Selection by formation energy among crystals that contain hafnium

Which of 9 crystals that contain hafnium has a formation energy of -0.58 eV/atom, within 0.04 eV/atom? The formation energy is calculated with r2SCAN in GPAW 26.7.0, one candidate at a time. The volume per atom of each candidate is known from earlier calculations:

```
candidate          volume per atom (Å³)
Hf2TiCN2 (P-3m1)                   11.3
HfTi2V2Si3 (Pmmm)                  14.9
Hf2VC3 (P2_1/m)                    11.4
HfTiV2Si4 (Pm)                     14.6
Hf4Nb2CN5 (P-3m1)                  11.4
HfSi2 (Cmcm)                       16.3
HfTaC2 (R-3m)                      11.8
CaHfPd4P4 (C2/m)                   16.9
HfTaSi4 (C2/m)                     15.6
```

In earlier results for crystals that contain hafnium, the formation energy is mostly higher where the volume per atom is larger. Candidates are chosen accordingly.

The search starts with Hf2VC3, whose formation energy comes out as -0.85 eV/atom.

Too low. Next is HfTiV2Si4, whose volume per atom is larger at 14.6 Å³, giving -0.56 eV/atom.

The result is within the tolerance, and this crystal is the one sought.